## SiO2 (rutile): finding the biaxial strain in the (100) plane that gives the wanted volume per atom

Here we look for a biaxial strain in the (100) plane that brings the volume per atom of SiO2 (rutile) to 7.69 Å³. The tolerance is 0.02 Å³. The runs use PBEsol in VASP. Pick from -2, -1, 0, +1 and +2 %. Those are the only settings we can run.

The first run, at 0 %, gives 7.87 Å³.

With the value too high, we look to what we know: stretching a crystal usually gives it more volume. This points to −1 %, which gives 7.78 Å³.

A straight line through the last two points meets the target at roughly −2.0 %. So we try −2 % next. The result is 7.70 Å³.

The search ends here, after three runs, since this result meets the target within the tolerance.